The target is a band gap of 6.64 eV for LaYAl2O6 (R32), with a tolerance of 0.01 eV. The setting to be varied is the biaxial strain in the (0001) plane. All runs use HSE06@PBE in GPAW 26.7.0. Each structure had first been relaxed with a different method, PBE. Runs are possible at -1.5, -1, -0.5 and 0 %, and at no other setting.

A first calculation at 0 % yields 6.68 eV.

The value from the first run is too high. That run used the outermost setting, so nothing lies further in that direction. We therefore turn to -0.5 %, and obtain 6.64 eV. The target of 6.64 eV is thus met. The search required two runs.